### The c-axis product of resistivity and mean free path of CaCuO2 (P4/mmm) as a function of pressure

For CaCuO2 (P4/mmm), we seek the pressure that brings the c-axis product of resistivity and mean free path to 720.81 ×10⁻¹⁶ Ω m², allowing a deviation of 20.00 ×10⁻¹⁶ Ω m². The values come from VASP calculations with PBEsol. Calculations are available at 0, 5, 10 and 20 GPa and at no other settings.

At 0 GPa, the starting point, the result is 873.43 ×10⁻¹⁶ Ω m².

The first run was placed at one end of the range of settings, and its result came out too high. Only settings on one side are left to try, so the search moves to 5 GPa, which gives 711.17 ×10⁻¹⁶ Ω m².

With this result inside the tolerance, the search stops here, having taken two runs.